Target: a mean nearest-neighbour distance of 2.596 Å ± 0.001 Å for TiSnSe4 (Imma). Setting varied: biaxial strain in the (001) plane. Method: PET-MAD-S 1.6 in UPET. Runs are available only at -2.25, -1.5, -0.75 and 0 %.

A first calculation at 0 % yields 2.599 Å. The current value is too high, and stretching a crystal usually moves its atoms apart. This points to −0.75 % as the next setting. It gives 2.596 Å. The search is complete after two runs, since this value is within the tolerance.